I looked for the strain along [100] under uniaxial stress at which the uniaxial stress of GeO2 (rutile) comes to 3.81 GPa, within 0.40 GPa, using LDA in CP2K. Runs are possible only at -2, -1, +1 and +2 %.

The first run, at -1 %, gives -1.67 GPa. The value so far is too low. Since more stretching needs more tensile stress, the next run was +1 %, which gave 1.67 GPa.

The last two runs give a linear estimate of about +2.3 %. The next run is at +2 %, the nearest setting, and gives 3.76 GPa. This lies within the tolerance of the target, which ends the search.